Of 14 crystals of two elements, I want the one whose density is 6.123 g/cm³, within 0.200 g/cm³. Calculations with BLYP+D4 in VASP are done for one candidate at a time. For all candidates the mean atomic mass is known in advance:

| candidate | mean atomic mass (u) |
|---|---|
| CdTe (zinc blende) | 120.0 |
| NdTe (zinc blende) | 135.9 |
| Cu3Au (Cu3Au type) | 96.9 |
| TiSi2 (Fddd) | 34.7 |
| Mg3Sb2 (P-3m1) | 63.3 |
| CdSe (wurtzite) | 95.7 |
| TiTe2 (CdI2 type) | 101.0 |
| BN (P6_3/mmc) | 12.4 |
| GaN (wurtzite) | 41.9 |
| PbS (Cmcm) | 119.6 |
| BiS (CsCl type) | 120.5 |
| MgSi (P4/mmm) | 26.2 |
| SiO2 (P4_12_12) | 20.0 |
| TaSe2 (CdI2 type) | 113.0 |

Among crystals of two elements, the mean atomic mass and the density have mostly risen together in earlier results: where the mean atomic mass is higher, the density is usually higher. The search uses this as a guide. The calculation for SiO2, the first candidate, gives 2.545 g/cm³. The value falls short, so I move to CdSe, where the mean atomic mass is higher (95.7 u). It gives 5.425 g/cm³. A linear estimate from the last two results gives a mean atomic mass of about 114.0 u. The closest remaining candidate is TaSe2 (113.0 u). Its result is 8.431 g/cm³. The last two results, on a straight line, call for a mean atomic mass near 99.7 u. TiTe2 comes closest with 101.0 u and gives 6.167 g/cm³. This is the crystal that was looked for, so the search ends here.